Which of 15 crystals of four elements has a formation energy of −0.90 eV/atom, within 0.10 eV/atom? Candidates are calculated one after another with r2SCAN+D3(BJ) in the unnamed plane-wave code.

The mean atomic mass, already known for each candidate, is listed below.

| candidate | mean atomic mass (u) |
|---|---|
| PtWTe2Se2 (P3m1) | 132.01 |
| ScBiTe2S (R3m) | 108.24 |
| NaTi2HO5 (Cm) | 22.19 |
| Cs2AuPBr6 (P4/mmm) | 97.32 |
| AlInSO2 (P1) | 41.17 |
| ZnCu2SnO4 (P4mm) | 46.90 |
| Rb4CdAsP (R3m) | 80.03 |
| In2CdGeO6 (P-6m2) | 51.07 |
| ZnCuSn2O4 (P4/nmm) | 53.79 |
| LaAl2BiO6 (P4_2/mcm) | 49.78 |
| GaInCu2O4 (P-3m1) | 46.95 |
| Zn6Bi3BrCl2 (P31m) | 97.50 |
| BaLuIO2 (Cmcm) | 94.24 |
| ReW2MoS8 (Pm) | 75.53 |
| Sc2CuAgS4 (I-42m) | 48.70 |

Earlier results for crystals of four elements show that those with a higher mean atomic mass mostly have a higher formation energy. This is used to guide the choice of candidates. A formation energy of −1.97 eV/atom is obtained for AlInSO2, the first candidate. Since the value is too low, ReW2MoS8 is calculated next for its higher mean atomic mass of 75.53 u. The result is −0.86 eV/atom. The crystal sought is thus identified after two runs.